Target: a mean nearest-neighbour distance of 2.695 Å, give or take 0.040 Å. Candidates: 13 crystals that contain gallium. Method: r2SCAN in VASP, one crystal per run. For each candidate we already have the mean atomic mass:

\begin{tabular}{lr}
\hline
candidate & mean atomic mass (u) \\
\hline
GaAlN2 (P4/mmm) & 31 \\
AlGaAsP (Cm) & 51 \\
Sc2GaN3 (P-3m1) & 34 \\
YAl2Ga3N6 (P-4m2) & 36 \\
AlGa3Ag4Te8 (C2) & 106 \\
V2AlGaO8 (P-1) & 27 \\
Sc2AlGaN4 (P2/m) & 30 \\
GaInAg2O4 (P2/m) & 58 \\
CaGaSnH (P3m1) & 57 \\
Ga2SbAs (P-6m2) & 84 \\
GaIn5N6 (P31m) & 61 \\
AlGa3H12 (R-3m) & 16 \\
GaInTe2 (P4/mmm) & 110 \\
\hline
\end{tabular}

In earlier results for crystals that contain gallium, mean atomic mass and mean nearest-neighbour distance mostly rise together: a higher mean atomic mass, a larger mean nearest-neighbour distance. That tells us where to look. The first crystal calculated is GaIn5N6. Result: 2.073 Å. Too low. So next a crystal with a higher mean atomic mass: AlGa3Ag4Te8, whose mean atomic mass is 106 u. It gives 2.675 Å. This is the crystal that was sought, with a value matching 2.695 Å.